The aim is to find the pressure that brings the density of KLaCr2O6 (P4/mmm) to 5.57 g/cm³, within 0.01 g/cm³. Each run is a PBE calculation in the unnamed plane-wave code. For reference, the available settings are 0, 2, 4 and 8 GPa, and no others.

A first run is made at 0 GPa. The result is 5.50 g/cm³. It is known that pressure raises the density. With the current value too low, the next setting to try is 4 GPa, which yields 5.62 g/cm³. A straight line through the last two runs reaches the target at about 2.3 GPa. The nearest available setting is 2 GPa, which gives 5.57 g/cm³. The value of 5.57 g/cm³ at 2 GPa is close enough to 5.57 g/cm³, so the search ends here after three runs.